This search covered 10 crystals that contain scandium and sought a band gap of 1.90 eV, within 0.10 eV. Each candidate was calculated individually with vdW-DF-C09 using SIESTA. Prior to these calculations, the structures were relaxed with PBE.

For all candidates, the mean atomic mass was available beforehand and is listed below.

| candidate | mean atomic mass (u) |
|---|---|
| ScInO3 (C2/m) | 41.6 |
| ScNbC2 (R-3m) | 40.5 |
| La3ScAg4 (Im-3m) | 111.6 |
| BaSc2SnO6 (R32) | 44.2 |
| NaSc3HgSb4 (P-43m) | 93.9 |
| ScNb2AsS4 (P-3m1) | 54.2 |
| ScAlBN3 (P3m1) | 20.8 |
| ScZn3Ag4 (Im-3m) | 84.1 |
| LaSc2BO6 (R32) | 33.6 |
| LaScAl2O6 (P-3m1) | 33.4 |

Previous results on crystals that contain scandium showed the mean atomic mass and the band gap mostly moving in opposite directions, those with a higher mean atomic mass having a smaller band gap. This guided the search.

1. We began with LaSc2BO6, which gave 3.28 eV.
2. The result exceeded the target, so a candidate with a higher mean atomic mass was calculated next. For ScNb2AsS4, with 54.2 u, the result was 0.00 eV.
3. The last two results, joined by a straight line, pointed to a mean atomic mass of about 42.3 u. Among those left, ScInO3 was closest at 41.6 u, and it gave 2.60 eV.
4. Drawing a straight line through the last two results gave an estimated mean atomic mass of about 45.0 u. The closest remaining candidate was BaSc2SnO6, with 44.2 u, which gave 1.12 eV.

The interval from 41.6 u to 44.2 u in mean atomic mass was indicated by the results and the search rule as the location of the wanted crystal. No untried candidate lay within it, so the search was closed. The closest computed value was that of ScInO3, 2.60 eV.